# Screening crystals that contain oxygen for a target value of the Debye temperature

From 10 crystals that contain oxygen, a crystal is to be identified whose Debye temperature is 403.52 K, within 10.00 K. The Debye temperature is obtained one candidate at a time from SevenNet-l3i5 calculations in SevenNet. For each candidate, the volume per atom has already been calculated. The values are as follows.

| candidate | volume per atom (Å³) |
|---|---|
| GaIn2BiO6 (R3) | 13.3 |
| Li2AlGaO4 (C2/m) | 8.8 |
| MgSb2O6 (C2/m) | 12.9 |
| ScAlIn2O6 (R3) | 11.7 |
| Hf4SO7 (P1) | 12.2 |
| BaSrNb2O6 (P4/mmm) | 14.0 |
| AlGaIn2O6 (P-6m2) | 11.6 |
| ScAlO3 (Imma) | 9.8 |
| CaZn4CdO6 (Cm) | 14.0 |
| Ba2HfPbO6 (P4/mmm) | 15.6 |

The choice is guided by earlier results for crystals that contain oxygen: where the volume per atom is larger, the Debye temperature mostly takes a smaller value.

The first crystal calculated is ScAlIn2O6, with a result of 529.63 K.

As the value exceeds the target, the next candidate should have a larger volume per atom. This is GaIn2BiO6, at 13.3 Å³, which gives 365.07 K.

A straight line through the last two results puts the target at a volume per atom of about 12.9 Å³. Of the crystals left, MgSb2O6 comes nearest, with 12.9 Å³. It gives 395.58 K.

The result matches the target of 403.52 K within the tolerance, so this crystal is the one looked for, found after three runs.